We want the biaxial strain in the (11-20) plane at which the mean nearest-neighbour distance of InN (wurtzite) comes to 2.1760 Å, give or take 0.0010 Å, and we are finding it with MACE-MPA-0 in MACE. The available settings are -3.6, -2.4, -1.2 and 0 %, and nothing in between can be run.

Starting from 0 %, we get 2.1882 Å. Our current value is too high, and stretching a crystal usually moves its atoms apart. That tells us which side to search, so the next setting was -1.2 %, giving 2.1762 Å. We are now within the tolerance of the target, so no further runs are needed. In total the search took two runs.